The question addressed here is at which biaxial strain in the (0001) plane the mean nearest-neighbour distance of In3As2P (P3m1) reaches 2.613 Å, within 0.002 Å, and it is answered by PBE calculations in VASP. Calculations are available only at -1.5, 0, +1.5 and +3 %, so the answer can be given only in terms of these settings.

A first calculation at 0 % gives a value of 2.629 Å. It is established that stretching a crystal usually moves its atoms apart. As the value found up to this point is too high, the search continued at -1.5 %, where the calculation gave 2.613 Å. The result is thus within the tolerance, which concludes the search after two runs.